## Screening of crystals that contain tungsten for a target formation energy

Calculations with PBE in VASP are performed on one candidate at a time to find which of 15 crystals that contain tungsten has a formation energy of -2.278 eV/atom, within 0.080 eV/atom. The following table gives the mean atomic mass of every candidate, which is known in advance.

| candidate | mean atomic mass (u) |
|---|---|
| CrW2B2 (Pnnm) | 88 |
| CrWN2 (I4mm) | 66 |
| ZnWO3 (C2/m) | 59 |
| NbWSi4 (C2/m) | 65 |
| GaW3N (Pm-3m) | 127 |
| Zr2WMoN4 (P-6m2) | 65 |
| Li8WO6 (R-3) | 22 |
| W3MoSi8 (Cmmm) | 73 |
| MgW2 (cubic Laves) | 131 |
| WMo3N4 (P6_3mc) | 66 |
| ZrWN2 (P6_3/mmc) | 76 |
| TiVW2O8 (Immm) | 50 |
| Ti5W3 (Im-3m) | 99 |
| TaW (Imma) | 182 |
| NbW (I4_1/amd) | 138 |

The choice of candidates was guided by earlier results for crystals that contain tungsten, according to which those with a higher mean atomic mass mostly show a higher formation energy.

For MgW2, the first crystal calculated, the formation energy comes out as 0.528 eV/atom.

The result lies above the target. Accordingly, TiVW2O8, whose mean atomic mass of 50 u is lower, is calculated next and gives -2.326 eV/atom.

This crystal is therefore the one that was sought, and the search was concluded after two runs.